Candidates: 13 crystals of space group P3m1. Target minimum direct gap 0.819 eV ± 0.100 eV. One calculation per candidate, LDA, CP2K. Input structures: relaxed with PBE.

Mean atomic mass of each candidate, already known:

| candidate | mean atomic mass (u) |
|---|---|
| ZnCdSeS | 72.2 |
| YGaP2 | 55.1 |
| ScGaN2 | 35.7 |
| VGaC2 | 36.2 |
| Ga3InN4 | 47.5 |
| YAl4BN6 | 24.3 |
| Al4InBN6 | 26.5 |
| Al2AsP | 40.0 |
| Cd3SeS2 | 80.1 |
| GaAl3N4 | 25.8 |
| AlGa4InN6 | 42.1 |
| SiGe | 50.4 |
| AlGaBN3 | 24.9 |

Among crystals of space group P3m1, those with a higher mean atomic mass have mostly had a smaller minimum direct gap in earlier results, so the search uses mean atomic mass as a guide.

1. Run 1, AlGaBN3: minimum direct gap 3.243 eV.
2. Above target. The next candidate, ZnCdSeS, has a higher mean atomic mass of 72.2 u and returns 0.312 eV.
3. Below target, so lower mean atomic mass next: YGaP2, mean atomic mass 55.1 u, gives 0.830 eV.

Accepted as the crystal looked for. Total: three runs.